## Band gap across crystals that contain tin: a screening study

The question is which of 13 crystals that contain tin has a band gap of 1.328 eV, within 0.060 eV. The band gap is calculated for one candidate at a time with optB86b-vdW in VASP. Relaxation of the crystal structures had been done beforehand with PBEsol. Already known for all candidates, the mean atomic mass is listed below.

| candidate | mean atomic mass (u) |
|---|---|
| AgAu2Sn (Cmcm) | 155 |
| Cs2SnPbIBr5 (Pmmm) | 112 |
| SiSn3O8 (Immm) | 43 |
| Si2Ge3Sn (Imm2) | 65 |
| Ba2GeSnO6 (P4/mmm) | 56 |
| CdSnP2 (I-42d) | 73 |
| Si4Ge3Sn (Pm) | 56 |
| Cu2HgSnS4 (I-4) | 72 |
| Mg2GeSnN4 (Pc) | 37 |
| TiMo2SnTe8 (C2/m) | 115 |
| Sn2CS (P6_3/mmc) | 70 |
| SnO2 (Pbcn) | 50 |
| SiGe2Sn3 (Imm2) | 88 |

For crystals that contain tin, earlier results point to a link: a higher mean atomic mass usually comes with a smaller band gap. The search uses this as a guide.

Starting with Mg2GeSnN4, the calculation gives 1.848 eV.

The value lies above the target, so the search turns to a higher mean atomic mass and takes Ba2GeSnO6, at 56 u. This gives 0.190 eV.

Drawing a straight line through the two latest results gives a mean atomic mass of about 43 u. Among the remaining crystals, SiSn3O8 (43 u) is nearest, with a result of 1.574 eV.

The last two results, joined by a straight line, point to a mean atomic mass near 45 u. Next is SnO2, whose mean atomic mass of 50 u is closest, and it gives 1.332 eV.

Its value matches the target of 1.328 eV within the tolerance, so the search ends here.